Search for the share of Te replaced by Se that gives MoTe2 (single layer) a target lattice parameter a

For MoTe2 (single layer), the share of Te replaced by Se is varied until the lattice parameter a equals 3.3611 Å within 0.0100 Å. All runs use PET-OMat-S in UPET. Runs can be performed at the following settings only: 0, 16.7, 50, 83.3 and 100 %.

The search begins at 100 %, which gives 3.3203 Å. The result from the first run, made at one end of the settings, is too low. The search is thus confined to one side, and 50 % follows. The value obtained is 3.4277 Å. A linear estimate from the last two runs puts the target near 81 %. The closest setting available is 83.3 %, which gives 3.3550 Å. This result lies within the tolerance, so no further runs are needed. Total: three runs.